**Finding a target band gap among crystals that contain aluminium**

Target: a band gap of 0.8 eV, within 0.1 eV, among 15 crystals that contain aluminium. Calculations are r2SCAN in VASP, one candidate per run.

I collected the mean nearest-neighbour distance of the candidates from earlier calculations:

\begin{tabular}{lr}
\hline
candidate & mean nearest-neighbour distance (Å) \\
\hline
Al2In2SbAs2P (Cmmm) & 2.71 \\
Li2AlGaSe4 (I-4) & 2.43 \\
Ta2Al3 (I4/mmm) & 2.82 \\
YAl3N4 (Pmmm) & 2.07 \\
Li4AlGa3O8 (P1) & 1.85 \\
Al6NiRh2Ru3 (Cmmm) & 2.55 \\
YScAl2N4 (P4/mmm) & 2.14 \\
NaAlHg2S4 (I-42m) & 2.39 \\
AlBSbAs (Pm) & 2.29 \\
HfAl2Ru (F-43m) & 2.73 \\
AlIn5As3P3 (Cm) & 2.53 \\
Hf2Al3C4 (P6\_3/mmc) & 2.09 \\
Al4PN3 (Pm) & 1.94 \\
Al3Ga2InN6 (Cm) & 1.91 \\
Al2Cu (Immm) & 2.67 \\
\hline
\end{tabular}

Earlier results for crystals that contain aluminium show that those with a larger mean nearest-neighbour distance mostly have a smaller band gap. I use this to choose the next candidate. Starting with Ta2Al3, I get a band gap of 0.0 eV. That falls short, so I went to a smaller mean nearest-neighbour distance with Al2Cu (2.67 Å): 0.0 eV. Too low. I moved to Li2AlGaSe4, whose mean nearest-neighbour distance is smaller (2.43 Å), and got 3.2 eV. Linear estimate: mean nearest-neighbour distance about 2.61 Å. Nearest remaining: Al6NiRh2Ru3, 2.55 Å. Result: 0.0 eV. The linear estimate from the last two results is a mean nearest-neighbour distance of about 2.52 Å. The closest remaining candidate is AlIn5As3P3, at 2.53 Å, which gives 0.8 eV. This is within tolerance, so the search ends here after five runs.